This section describes a search for the share of As replaced by Sb that brings the density of Ga4As3P (P-43m) to 5.16 g/cm³, within 0.01 g/cm³. All runs use PBEsol in VASP. Calculations are available only at the following settings: 0, 33.3, 66.7 and 100 %.

The first run, at 100 %, gives 5.34 g/cm³. With the first run placed at the limit of the range and its value above the target, the choice of direction is fixed. The workflow proceeds to 66.7 %, for which the result is 5.26 g/cm³. A straight line through the last two runs reaches the target at about 25 %. The nearest available setting is 33.3 %, which gives 5.16 g/cm³. This value agrees with the target of 5.16 g/cm³ within the tolerance, so no further run is required.